Which of 11 films that contain carbon has an electron affinity of 1.686 eV, within 0.100 eV? We calculate the electron affinity one candidate at a time with r2SCAN in the unnamed plane-wave code. The table below lists the band gap of each candidate from earlier calculations.

```
candidate       crystal structure             film  band gap (eV)
ScGa3C3(11-20)              P-6m2            6.9 Å           0.50
Si5C(100)                   I-4m2  3.6 Å, H-capped           1.17
Si2GeC(11-20)                P3m1            6.8 Å           0.27
KSrCO3F(11-20)              P-6m2            7.8 Å           4.21
In2CO(11-20)                 P3m1            3.7 Å           0.54
SiC(10-10)                 P6_3mc  5.3 Å, H-capped           3.58
CdCN2(10-10)                 R-3m            6.1 Å           0.83
SiC2(11-20)                  P3m1            8.8 Å           0.15
Sc2SeC(11-20)                 R3m           11.4 Å           1.33
Si7C(010)                      Cm            3.6 Å           0.83
Mg2C(111)            antifluorite           12.5 Å           1.00
```

We choose candidates using a trend from earlier results for films that contain carbon: where the band gap is larger, the electron affinity is mostly smaller.

First comes ScGa3C3(11-20), with a result of 3.317 eV.

We need a lower result, so we take Sc2SeC(11-20), with a larger band gap of 1.33 eV. The calculation gives 2.217 eV.

This is too high, so we move to a crystal with a larger band gap: SiC(10-10), with 3.58 eV. It gives 1.720 eV.

The search therefore ends with this crystal as the one we are looking for.